Question: at which pressure does the lattice parameter a of InSbTe3 (Immm) come to 4.1879 Å, within 0.0100 Å? I answer it with MACE-MPA-0 calculations in MACE. I can only run the calculation at 0, 2, 4 and 6 GPa.

I start at 0 GPa. It gives 4.4188 Å. I need to correct a value that is too high. Given that pressure usually shortens the lattice parameters, the setting to try is 4 GPa. It yields 4.2544 Å. Drawing a straight line through the last two results, I expect the target at about 5.6 GPa. At 6 GPa, the nearest setting, the result is 4.1882 Å. This is close enough to 4.1879 Å. The search ends after three runs.

The runs described above, in the order they were made:

```
pressure (GPa)   a (Å)
0               4.4188
4               4.2544
6               4.1882
```